The question addressed is which of 17 crystals of four elements has an effective hole mass of 0.437 mₑ, within 0.080 mₑ. The effective hole mass is calculated one candidate at a time with SCAN in VASP 6.6.1. The structures used here had been relaxed beforehand with r2SCAN.

The band gap of each candidate, as known from earlier calculations, is listed in the following table.

| candidate | band gap (eV) |
|---|---|
| Al2In4SbAs5 (Cm) | 0.40 |
| HfSiSn2O8 (C2/m) | 3.07 |
| CsLiMoS4 (F-43m) | 1.79 |
| Zn2Ge2AsP3 (C2) | 1.29 |
| Sr2SiGeO6 (P4/mmm) | 1.76 |
| LuYTa2O8 (P2) | 4.50 |
| AlGa3SbP3 (Pmm2) | 0.90 |
| Y2Sc3Al3N8 (Cm) | 1.28 |
| Cd3TeSeS (Cm) | 0.84 |
| K2TiAg2Te4 (P4_2/mcm) | 0.97 |
| HfZn4SnO8 (P2/m) | 2.19 |
| TiSi2GeO8 (P3m1) | 4.87 |
| LaLu2YO6 (P4/mmm) | 1.50 |
| AlGa2As2P (Cm) | 1.65 |
| HfTi2SiO8 (C2/m) | 2.19 |
| Ba3SrTa2O9 (P6_3/mmc) | 4.38 |
| HfSiGe2O8 (C2/m) | 3.02 |

Earlier results for crystals of four elements show that those with a larger band gap mostly have a larger effective hole mass. This trend is used to guide the choice of candidates.

A first calculation was made for Sr2SiGeO6, giving 0.941 mₑ. Since the result was too high, K2TiAg2Te4 was chosen next for its smaller band gap of 0.97 eV. A value of 0.421 mₑ was obtained. This is the crystal that was looked for, and no further candidates are examined. In total, two runs were required.